To identify which of 11 crystals that contain zinc has an effective hole mass of 0.84 mₑ, within 0.04 mₑ, candidates are calculated singly with PBE+D3 in CP2K. The geometries used here had been relaxed with PBE. Values of band gap for all candidates are available from previous calculations:

<table>
<tr><th>candidate</th><th>band gap (eV)</th></tr>
<tr><td>Mg2ZnCdO4 (I4/mmm)</td><td>0.478</td></tr>
<tr><td>MgZnAl4O8 (F-43m)</td><td>4.290</td></tr>
<tr><td>Mg2ZnCdO4 (Imm2)</td><td>0.624</td></tr>
<tr><td>ZnHgPbTe3 (P3m1)</td><td>0.522</td></tr>
<tr><td>Zn2Cd2TeSe3 (Fmm2)</td><td>0.582</td></tr>
<tr><td>Zn5SeS4 (R3m)</td><td>1.457</td></tr>
<tr><td>BaZnNF (P4/nmm)</td><td>1.530</td></tr>
<tr><td>Mg2Zn5Te6S (R3m)</td><td>0.670</td></tr>
<tr><td>ZnSnO3 (R32)</td><td>0.971</td></tr>
<tr><td>MgZnHgTe3 (P3m1)</td><td>0.313</td></tr>
<tr><td>BaZnPF (P4/nmm)</td><td>0.434</td></tr>
</table>

In earlier results for crystals that contain zinc, the effective hole mass is mostly larger when the band gap is larger. This relation is used to select the next candidate.

First, Mg2Zn5Te6S is calculated. Its effective hole mass is 0.28 mₑ. This is below the target, so the next candidate has a larger band gap: BaZnNF, with a band gap of 1.530 eV. It gives 0.84 mₑ. This crystal therefore meets the criterion, and the search stops after two runs.